Which of 12 crystals that contain selenium has a band gap of 0.47 eV, within 0.05 eV? The band gap is calculated for one candidate at a time with PBEsol+D3(BJ) in Quantum ESPRESSO. The geometries were not optimised in these runs but taken from relaxations performed with PBE+D3(BJ).

The mean atomic mass of each candidate is already known and is listed below.

| candidate | mean atomic mass (u) |
|---|---|
| Ga4SeS3 (P3m1) | 56.76 |
| Ga2TeSe (R3m) | 86.50 |
| MgSe3N (R-3) | 55.05 |
| Sn5Se7S3 (Cm) | 82.84 |
| Sb2Te2Se (R3m) | 115.54 |
| InSe (NiAs type) | 96.90 |
| Ga4TeSe2S (P3m1) | 74.56 |
| GaInSe2 (P-6m2) | 85.62 |
| In4SeS3 (P3m1) | 79.30 |
| InSe (R3m) | 96.90 |
| Al4SeS3 (P3m1) | 35.38 |
| In2Se3 (R-3m) | 93.31 |

In earlier results for crystals that contain selenium, the mean atomic mass and the band gap mostly move in opposite directions, so that a higher mean atomic mass tends to accompany a smaller band gap. This informs the choice of candidate.

1. In4SeS3 is calculated first. Its band gap is 0.54 eV.
2. The value lies above the target. Moving to a higher mean atomic mass, the next choice is Sn5Se7S3 (mean atomic mass: 82.84 u), with the result 0.50 eV.

After two runs, Sn5Se7S3 is found to meet the target of 0.47 eV, with 0.50 eV.